# Bi3SbTe4S2 (Cm): adjusting share of Te replaced by Se to reach a given formation energy

We looked for the share of Te replaced by Se that brings the formation energy of Bi3SbTe4S2 (Cm) to -0.364 eV/atom (tolerance 0.006 eV/atom), calculating with r2SCAN+D3(BJ) in GPAW 26.7.0. The settings open to us are limited to 0, 25, 50, 75 and 100 %.

At 100 % the result is -0.411 eV/atom.

Starting from an extreme setting gave a value below the target. That leaves only the settings on one side, and 50 % comes next, at -0.361 eV/atom.

That is within the tolerance of the target, so the search stops here.

For exactly -0.364 eV/atom, interpolation between the runs suggests about 53.0 %.